Calculations with PBEsol in VASP 6.6.1, done for one candidate at a time, are used to find which of 9 crystals of three elements has a formation energy of -1.54 eV/atom, within 0.06 eV/atom. Already available for all candidates is the mean atomic mass, listed here.

| candidate | structure | mean atomic mass (u) |
|---|---|---|
| Ta6CN2 | P-31m | 125 |
| NiPdBi2 | P-3m1 | 146 |
| Zr2CN | Imma | 52 |
| LiAuIr | Imma | 132 |
| FeMo6Se8 | R-3 | 84 |
| Ga2CO | P3m1 | 42 |
| FeNi2Cu | R3m | 59 |
| TiCoSi | Pnma | 45 |
| Ca3GeO | Imma | 42 |

In earlier results for crystals of three elements, those with a higher mean atomic mass were mostly the ones with a higher formation energy. This is used to pick the next candidate.

Starting with Ca3GeO, the calculation gives -1.64 eV/atom.

For Zr2CN, chosen for its higher mean atomic mass of 52 u after a result that was too low, the calculation gives -1.50 eV/atom.

That is close enough to -1.54 eV/atom, so the search stops after two runs.